We searched 8 films with (001) faces for one with an ionisation energy of 6.134 eV, within 0.060 eV, computing the ionisation energy of each candidate in turn with r2SCAN in VASP.

Earlier calculations give the mean nearest-neighbour distance of each candidate, listed below.

| candidate | crystal structure | film | mean nearest-neighbour distance (Å) |
|---|---|---|---|
| ScNbO4(001) | P2/c | 5.1 Å | 1.89 |
| ZnSi2SnO6(001) | C2/c | 10.2 Å | 1.69 |
| CsGaS2(001) | C2/c | 11.0 Å | 2.56 |
| BiPO4(001) | Cmcm | 3.6 Å | 1.65 |
| TaFeO4(001) | P2_1/c | 7.6 Å | 1.92 |
| YVO4(001) | I4_1/a | 8.3 Å | 1.82 |
| NaBF4(001) | Cmcm | 3.4 Å | 1.56 |
| TiO2(001) | Pbcn | 9.8 Å | 1.84 |

Earlier results for films with (001) faces show that those with a larger mean nearest-neighbour distance mostly have a lower ionisation energy, which guides the choice among these candidates.

We started with YVO4(001), which gives 7.595 eV.

This is too high, so we turned to a crystal with a larger mean nearest-neighbour distance: TaFeO4(001), whose mean nearest-neighbour distance is 1.92 Å, gives 6.150 eV.

This lies within the tolerance around the target of 6.134 eV, so this crystal is the one sought, found after two runs.